Question: at which share of As replaced by Sb does the bulk modulus of CdSiAs2 (I-42d) reach 52.0 GPa, within 0.8 GPa? We answer this with PBEsol calculations in VASP 6.6.1. Runs are only possible at 0, 25, 50, 75 and 100 %.

The first run, at 75 %, gives 54.7 GPa.
Too high so far. We do not yet know which way to move, so we test 100 %. This gives 51.5 GPa.
This value is close enough to the target of 52.0 GPa. The search took two runs.